This record asks which of 12 films with (010) faces has an electron affinity of 3.7 eV, to within 0.1 eV. The electron affinity is calculated for one candidate at a time with SCAN in VASP. Before these calculations, all geometries had been optimised using PBEsol. The candidates and their band gaps, as obtained in earlier calculations, are as follows:

| candidate | crystal structure | film | band gap (eV) |
|---|---|---|---|
| MgGeAs2(010) | Pna2_1 | 12.6 Å | 1.3 |
| Al4AsP3(010) | Cm | 9.8 Å | 1.2 |
| Zn3Hg2SeS4(010) | Imm2 | 5.9 Å | 1.4 |
| Cu2GeSe3(010) | Cc | 11.8 Å | 0.3 |
| Ta2O5(010) | Cmmm | 13.0 Å | 1.3 |
| SrCaH4(010) | Pmc2_1 | 20.8 Å | 3.3 |
| SrSiN2(010) | P2_1/c | 10.9 Å | 2.5 |
| KIO3(010) | P2_1/m | 9.6 Å | 3.7 |
| CsI3(010) | Pnma | 13.6 Å | 2.1 |
| GaInN2(010) | Cm | 5.0 Å | 0.9 |
| GaIn4AsP4(010) | Cm | 4.1 Å | 1.9 |
| AlGa2In2As5(010) | Cm | 8.2 Å | 1.3 |

Earlier results for films with (010) faces show that those with a larger band gap mostly have a smaller electron affinity, and this guided the choice of candidates.

1. The search begins with Zn3Hg2SeS4(010), whose electron affinity comes out at 4.2 eV.
2. With the result too high, the next choice is GaIn4AsP4(010), which has a larger band gap (1.9 eV). The calculation gives 3.7 eV.

This crystal meets the target within the tolerance, and the search finished after two runs.